Task: find the pressure at which the density of Na3ScI6 (Fm-3m) reaches 3.83 g/cm³ within 0.04 g/cm³, using PET-MAD-S 1.6 calculations in UPET. Runs can be made at 0, 1.5, 3, 4.5 and 6 GPa only.

The first run, at 0 GPa, gives 3.53 g/cm³.

Pressure raises the density. With the value too low, the search moves to 3 GPa, which gives 4.05 g/cm³.

The last two runs, joined by a straight line, point to about 1.7 GPa. At 1.5 GPa, the closest available, the result is 3.82 g/cm³.

The target of 3.83 g/cm³ is met within the tolerance, and the search stops here.

Here are the runs in the order they were carried out.

| pressure (GPa) | density (g/cm³) |
|---|---|
| 0 | 3.53 |
| 3 | 4.05 |
| 1.5 | 3.82 |